Below, the pressure is varied for VCuCl2F (P2/m) until its density lies within 0.020 g/cm³ of 3.937 g/cm³. The calculations were done in VASP with r2SCAN. Keep in mind that runs exist for 0, 1.5, 3, 4.5 and 6 GPa only.

The first run, at 3 GPa, gives 4.029 g/cm³. Given that the value is too high and that pressure raises the density, the appropriate next setting is 0 GPa. It yields 3.814 g/cm³. A straight line through the last two runs reaches the target at about 1.7 GPa. The nearest setting available is 1.5 GPa, which gives 3.930 g/cm³. Since this is within the tolerance, the search is complete.

The following table gathers the runs discussed above and keeps the order in which they were made.

| pressure (GPa) | density (g/cm³) |
|---|---|
| 3 | 4.029 |
| 0 | 3.814 |
| 1.5 | 3.930 |